The task is to find which of 15 crystals that contain vanadium reaches a formation energy of −1.3117 eV/atom ±0.1000 eV/atom. Candidates are run one by one with PBEsol in the unnamed plane-wave code.

Candidates and their known mean atomic mass:

```
candidate  structure  mean atomic mass (u)
V2AlC       P6_3/mmc                 35.22
Ta2V3CN4        Amm2                 58.28
ZrNb2V2N5       Imm2                 44.90
Nb7V          I4/mmm                 87.66
VNi3Si8         Cmmm                 37.64
LaVBN         P4/nmm                 53.67
Ti2VCN2         I4mm                 31.12
TiV2C           Cmcm                 40.44
VNiSbO6           Cc                 36.38
VMoN2           P312                 43.73
TaVGe         I4/mmm                101.51
MgVO2           C2/m                 26.81
Ca3VO4         Pm-3m                 29.40
ZrV2C           Cmcm                 51.28
ZrVO4         Pmc2_1                 34.36
```

The choice uses a trend from earlier results for crystals that contain vanadium: where the mean atomic mass is higher, the formation energy is mostly higher too.

First up: Nb7V, giving 0.0241 eV/atom. Too high. A lower mean atomic mass should help, so LaVBN (53.67 u) comes next and yields −0.8175 eV/atom. A linear estimate from the last two points gives a mean atomic mass of about 33.71 u. ZrVO4 (34.36 u) is nearest and gives −2.8049 eV/atom. By a linear estimate the target needs a mean atomic mass of about 48.87 u. I ran ZrV2C (51.28 u), the nearest remaining, and got −0.3678 eV/atom. A straight line through the last two results puts the target at a mean atomic mass of about 44.73 u. Closest among those left is ZrNb2V2N5 (44.90 u), which gives −1.2720 eV/atom. So this one matches −1.3117 eV/atom, and the search ends here.